The goal is the pressure at which GaCo4Ge3 (Pmc2_1) has a lattice parameter c of 4.9649 Å, to within 0.0020 Å. Each run uses PBE in VASP. Calculations can be done for 0, 1.5, 3, 4.5 and 6 GPa and for no other setting.

We start at 0 GPa and get 4.9739 Å. The result is too high, and pressure usually shortens the lattice parameters. So 1.5 GPa is the next setting. It yields 4.9637 Å. Close enough to the target of 4.9649 Å. The search ends after two runs. Between the runs, interpolation gives about 1.32 GPa for exactly 4.9649 Å.